## Matching a target band gap within a set of sheets that contain gallium

Here the aim was a band gap of 0.478 eV, within 0.080 eV, among 11 sheets that contain gallium. Each candidate was calculated in turn at the PBE+D3(BJ) level in GPAW 26.7.0. Below, the candidates are listed together with their mean nearest-neighbour distance, taken from earlier calculations.

| candidate | form | mean nearest-neighbour distance (Å) |
|---|---|---|
| GaSb | single layer | 2.56 |
| Ga5In3Se8 | single layer | 2.51 |
| GaInTeSe | turned 180°, Te over In | 2.64 |
| Ga5InSe4S2 | single layer | 2.43 |
| Ga5InSe6 | single layer | 2.49 |
| Ga8Se5S3 | 2 layers | 2.41 |
| GaTlTeSe | 4 layers | 2.67 |
| Ga5InTe6 | 2 layers | 2.59 |
| GaTeCl | single layer | 2.36 |
| AlGaTe2 | 2 layers | 2.58 |
| Ga4TeSe3 | 2 layers | 2.49 |

Among sheets that contain gallium, a larger mean nearest-neighbour distance has mostly gone with a smaller band gap in earlier results. The search was guided by this relation.

Starting with Ga5InSe4S2, we obtain a band gap of 2.032 eV.

With the value above the target, we turned to GaInTeSe, whose mean nearest-neighbour distance is larger at 2.64 Å, giving 1.093 eV.

Next, GaTlTeSe was chosen for its larger mean nearest-neighbour distance of 2.67 Å, since the previous value was too high. It yields 0.000 eV.

With the results in hand and the search rule applied, the wanted crystal is expected to have a mean nearest-neighbour distance between 2.64 Å and 2.67 Å. Among the candidates not yet tried, none lies in that range, and the search therefore ends here. The closest value was found for GaTlTeSe, namely 0.000 eV.